# Exercise: screening crystals that contain selenium for a chosen mean nearest-neighbour distance

The task is to find, among 13 crystals that contain selenium, a crystal whose mean nearest-neighbour distance is 3.14 Å within 0.01 Å. I run rev-vdW-DF2 in VASP 6.6.1 for one candidate after another. Below is the mean atomic mass of all candidates, known before the search.

```
candidate     structure  mean atomic mass (u)
Sb2Te2Se3          C2/m                 105.1
SnPb2Te2Se         P3m1                 144.5
Re2Mo2SeS7         P3m1                  72.3
WMo3Se2S6          Imm2                  68.5
W2SeS3            P-3m1                  90.5
HgSnSe2             R3m                 119.3
ZrSeS              P2/m                  67.4
W4TeSe4S3          P3m1                 106.3
ZrHf2TiSe6S2         Cm                  86.2
Ti2Sn3Se5S5          Cm                  67.1
ReSn2Se3S3         P3m1                  84.1
In4Sb4SeS3           Cm                  93.5
Cr2PtTe4Se2        P3m1                 107.5
```

For crystals that contain selenium, a higher mean atomic mass has mostly gone with a larger mean nearest-neighbour distance in earlier results, and this guides my choice.

1. I start with In4Sb4SeS3. The calculation gives 2.66 Å.
2. This is too low, so I take a crystal with a higher mean atomic mass next: SnPb2Te2Se, whose mean atomic mass is 144.5 u. It gives 3.14 Å.

This is the crystal I was looking for, so the search ends after two runs.